The aim is to find, among 10 crystals that contain selenium, a crystal with a band gap of 0.73 eV, allowing 0.08 eV. Calculations with HSE06 in VASP 6.6.1 are done for one candidate after another. All calculations start from crystal structures that were first relaxed with r2SCAN. We start from the mean atomic mass of the candidates, which is known and listed here.

<table>
<tr><th>candidate</th><th>structure</th><th>mean atomic mass (u)</th></tr>
<tr><td>NiWSe4</td><td>P2/c</td><td>93.1</td></tr>
<tr><td>In3AgSbAsSe2</td><td>Pm</td><td>100.9</td></tr>
<tr><td>Pb3Te2Se</td><td>P-3m1</td><td>159.3</td></tr>
<tr><td>Mg2GaCuSe4</td><td>I-42m</td><td>62.2</td></tr>
<tr><td>MgZn7Se2S6</td><td>P3m1</td><td>52.0</td></tr>
<tr><td>ZnCd6HgSe8</td><td>P1</td><td>98.3</td></tr>
<tr><td>Pb4TeSe2S</td><td>P4/mmm</td><td>143.3</td></tr>
<tr><td>TiSeS</td><td>Cc</td><td>53.0</td></tr>
<tr><td>Cu2Ag4AsPSe8</td><td>C2</td><td>81.0</td></tr>
<tr><td>ZnHg3Se4</td><td>Cm</td><td>122.9</td></tr>
</table>

Earlier results give a useful pointer here: among crystals that contain selenium, those with a higher mean atomic mass tend, in most cases, to have a smaller band gap. The search starts with MgZn7Se2S6, whose band gap is found to be 2.76 eV. Since the value is too high, we move to a crystal with a higher mean atomic mass, namely ZnHg3Se4 at 122.9 u. Its result is 0.35 eV. A linear estimate from the last two results suggests a mean atomic mass near 111.7 u. The closest remaining candidate is In3AgSbAsSe2, with 100.9 u, which yields 0.17 eV. The result for In3AgSbAsSe2 moved away from the target, against the rule of thumb, so the mean atomic mass is evidently not all that matters. The search continues. As the value is too low, the next candidate should have a lower mean atomic mass. For Cu2Ag4AsPSe8, with 81.0 u, the calculation gives 0.76 eV. That crystal meets the target within the tolerance, so the search concludes here, having taken four runs.